Matching a target surface energy within a set of films that contain zinc

The task is to identify, among 11 films that contain zinc, a crystal whose surface energy equals 0.63 J/m² within 0.01 J/m². Calculations are performed with r2SCAN in VASP for one candidate at a time.

The table below gives, for each candidate, the mean nearest-neighbour distance obtained in earlier calculations.

```
candidate,crystal structure,film,mean nearest-neighbour distance (Å)
MnZnS2(11-20),P3m1,7.7 Å,2.31
Zn5Te4Se(010),Cm,8.5 Å,2.53
MgZn3CdSe5(100),Imm2,6.1 Å,2.46
ZnTe(110),zinc blende,13.1 Å,2.61
Zn3TeSeS(100),Imm2,4.0 Å,2.34
Mg3ZnCd2Te6(010),Cm,13.6 Å,2.72
MgZn2Te3(11-20),P3m1,6.5 Å,2.63
MgZnO2(11-20),P3m1,9.8 Å,1.93
Zn2SnO4(010),Pbam,14.6 Å,1.94
Sr4MgZnN4(100),Cmmm,5.4 Å,2.16
NaZnSb(100),P4/nmm,6.6 Å,2.81
```

In earlier results for films that contain zinc, those with a larger mean nearest-neighbour distance have mostly shown a lower surface energy, and the selection of candidates relies on this.

We begin with MgZn2Te3(11-20), and the calculation gives 0.35 J/m². The result is below the target, so we continue with Zn3TeSeS(100), a candidate with a smaller mean nearest-neighbour distance (2.34 Å), and obtain 0.31 J/m². For Zn3TeSeS(100) the result departs from the target instead of approaching it, so the mean nearest-neighbour distance cannot be all that matters. The search goes on from here. Since the result lies below the target, we turn to a crystal with a smaller mean nearest-neighbour distance, namely Zn2SnO4(010) at 1.94 Å. It gives 0.63 J/m². Since the value falls inside the tolerance, the search ends here with this crystal as the one sought.